**Share of Mg replaced by Cd needed for a given density in MgZnSe2 (P3m1)**

Calculations with LDA, run in VASP, were used to find the share of Mg replaced by Cd that brings the density of MgZnSe2 (P3m1) to 5.463 g/cm³, allowing a deviation of 0.090 g/cm³. For this question the available runs cover 0, 33.3, 66.7 and 100 % only.

A first calculation at 33.3 % returns 4.832 g/cm³. The result is below what is sought. To learn which way the setting should change, a second calculation is done at 0 %, which gives 4.370 g/cm³. By a linear estimate from the last two runs, the target should lie near 79 %. Using the closest available setting, 66.7 %, gives 5.279 g/cm³. That moved toward the target without reaching it. Going further, to 100 %, gives 5.707 g/cm³. The search ends without a setting inside the tolerance. The target of 5.463 g/cm³ lies between the results for 66.7 % and 100 %, which are neighbours among the available settings, but both miss it. The closest is 66.7 %, with 5.279 g/cm³. Interpolating linearly between them places the target at roughly 81 %.

All runs from the steps above are collected in the table below, kept in the order in which they were done.

| share replaced (%) | density (g/cm³) |
|---|---|
| 33.3 | 4.832 |
| 0 | 4.370 |
| 66.7 | 5.279 |
| 100 | 5.707 |